This section searches for the biaxial strain in the (001) plane that gives BaSrRu2O6 (Imm2) a volume per atom of 11.633 Å³, within 0.030 Å³, using LDA in the unnamed code. In this workflow the setting can take the values -2, -1, 0, +1 and +2 % and nothing in between.

The first run, at +2 %, gives 12.153 Å³.

The current value is too high. Since stretching a crystal usually gives it more volume, the next setting has to lie on the side that corrects this, which is +1 %. It gives 12.022 Å³.

Drawing a straight line through the last two results, we expect the target near -2.0 %. We run the closest available setting, -2 %, and get 11.628 Å³.

Since this is close enough to 11.633 Å³, within the tolerance, no further runs are needed. The search took three runs in total.